Goal: find the biaxial strain in the (001) plane at which the density of states near the Fermi level of Ta (bcc) reaches 1.307 states/eV per atom, within 0.008 states/eV per atom. Calculations with r2SCAN in the unnamed code. We can compute at 0, +1, +2 and +3 %, and at no setting in between.

The first calculation, at 0 %, returns 1.251 states/eV per atom. Too low on the first run, which already used an extreme setting. The search can only continue on the opposite side. +2 % gives 1.290 states/eV per atom.

Straight-line estimate: +2.9 %. Next run at +3 %, the nearest available, returns 1.331 states/eV per atom. Result of the search: no setting fits. The neighbours +2 % and +3 % bracket 1.307 states/eV per atom, but both lie outside the tolerance. Closest is +2 % with 1.290 states/eV per atom. A straight line through both results crosses 1.307 states/eV per atom at roughly +2.4 %.